The goal is a lattice parameter c of 6.52 Å, within 0.05 Å, for BAs (wurtzite). The setting to adjust is the share of B replaced by Ga, and each run uses MACE-MPA-0 in MACE. For this exercise, the available settings are limited to 0, 33.3, 66.7, 83.3 and 100 %.

The search begins at 66.7 %, which gives 6.31 Å. The value is too low. One run alone does not tell the direction, so we try 0 % next and get 5.64 Å.

A straight line through the last two runs reaches the target at about 88 %. The nearest available setting is 83.3 %, which gives 6.51 Å. This result lies within the tolerance, and the search ends here.